The aim was to identify, among 12 films that contain aluminium, a crystal whose ionisation energy is 5.338 eV to within 0.030 eV, with each candidate calculated in turn by rSCAN in VASP. Prior to these calculations, all structures were relaxed with PBE. The band gap of each candidate is known from earlier calculations and is listed in the following table.

| candidate | crystal structure | film | band gap (eV) |
|---|---|---|---|
| GaAl3N4(11-20) | P3m1 | 7.9 Å | 2.74 |
| Al3PN2(110) | Cmc2_1 | 15.1 Å | 2.82 |
| AlP(11-20) | wurtzite | 3.9 Å | 2.53 |
| Al3Ga2As5(11-20) | R3m | 8.1 Å | 1.39 |
| Al5Sb2As3(110) | – | 10 Å, Sb at the surface | 0.53 |
| AlAs(110) | – | 10 Å, As at the surface | 1.11 |
| AlGa2P2N(010) | Cm | 7.3 Å | 2.04 |
| Al3SbAs2(100) | I-4m2 | 8.3 Å | 1.06 |
| Al2AsP(11-20) | R3m | 9.9 Å | 1.19 |
| AlGaPN(11-20) | P3m1 | 10.6 Å | 0.67 |
| Al5As2P3(11-20) | R3m | 7.9 Å | 1.59 |
| Al5As3P2(11-20) | R3m | 4.0 Å | 2.38 |

For films that contain aluminium, earlier results indicate that the ionisation energy is mostly higher where the band gap is larger. We use this to guide the choice.

Calculated first, Al2AsP(11-20) has an ionisation energy of 5.810 eV. The value lies above the target, and the next candidate, Al5Sb2As3(110), has a smaller band gap of 0.53 eV. It yields 5.020 eV. A linear estimate from the last two results places the target near a band gap of 0.80 eV. The closest remaining candidate is AlGaPN(11-20), with 0.67 eV. It gives 5.320 eV. The search therefore ends with this crystal, which is the one that was sought.